## Among crystals of space group R3m, one crystal with the wanted maximum zone-centre phonon frequency without LO shift

Which of 13 crystals of space group R3m has a maximum zone-centre phonon frequency without LO shift of 595 cm⁻¹, within 10 cm⁻¹? The maximum zone-centre phonon frequency without LO shift is calculated with PET-MAD-S 1.6 in UPET 0.3.1, one candidate at a time. Earlier calculations give the bulk modulus of each candidate, listed below.

| candidate | bulk modulus (GPa) |
|---|---|
| ZrTi2Nb2N5 | 239.66 |
| Ga4InAs3P2 | 65.50 |
| Si4GeSn5 | 54.98 |
| Al3Ga4P7 | 79.27 |
| CoPtSeO | 173.10 |
| TaWMoC2 | 268.26 |
| MgZn4SeS4 | 68.11 |
| Ge4Sn2Pb3C | 53.23 |
| Si4GeSn3 | 60.31 |
| LiCuIBr | 28.88 |
| AlGaSbAs | 59.12 |
| Mg2Cd2HgSe5 | 47.62 |
| Mg2BeCd4Se7 | 50.34 |

For crystals of space group R3m, previous results indicate that the maximum zone-centre phonon frequency without LO shift is mostly higher where the bulk modulus is higher. Candidates are chosen accordingly.

The calculation for Mg2BeCd4Se7, the first candidate, gives a maximum zone-centre phonon frequency without LO shift of 534 cm⁻¹.

Since the result is too low, MgZn4SeS4 is chosen next for its higher bulk modulus of 68.11 GPa. The result is 392 cm⁻¹.

The result for MgZn4SeS4 moved away from the target, contrary to the rule of thumb. The bulk modulus therefore does not decide the matter alone. The search continues. As the value is below the target, ZrTi2Nb2N5 is tried next, having a higher bulk modulus (239.66 GPa). It yields 557 cm⁻¹.

The value lies below the target. The next candidate has a higher bulk modulus: TaWMoC2, at 268.26 GPa, which gives 599 cm⁻¹.

This lies within the tolerance of the target, and the crystal is the one looked for. The search ends after four runs.